The longitudinal speed of sound of crystals that contain selenium and the search for a match

Which of 10 crystals that contain selenium has a longitudinal speed of sound of 3.18 km/s, within 0.07 km/s? We calculate the longitudinal speed of sound for one candidate at a time, with MACE-MPA-0+D3(BJ) in MACE. The table below gives the mean atomic mass of each candidate, which is known in advance.

```
candidate,mean atomic mass (u)
CuAgSe (Cmcm),83.46
Y4As2Se3 (P-6m2),82.49
Cd8Te6SeS (Pmm2),110.99
Mg6TeSeO12 (R-3),27.22
HgSe (wurtzite),139.78
Sc2Se3 (C2/m),65.37
Zn2Cd2Te3Se (Fmm2),102.17
Rb2CdSeSO6 (R-3m),44.58
Na4TiZn2SnSe6S2 (Cm),57.95
Hg7Te5Se2 (Cm),157.15
```

The choice follows a trend seen in earlier results for crystals that contain selenium. In these crystals, the longitudinal speed of sound mostly falls as the mean atomic mass rises. A higher mean atomic mass usually means a lower longitudinal speed of sound.

We start with Zn2Cd2Te3Se. The result is 3.49 km/s. To bring the value down, we need a higher mean atomic mass. Cd8Te6SeS has 110.99 u and gives 3.20 km/s. That is close enough to 3.18 km/s. The search among the crystals ends here.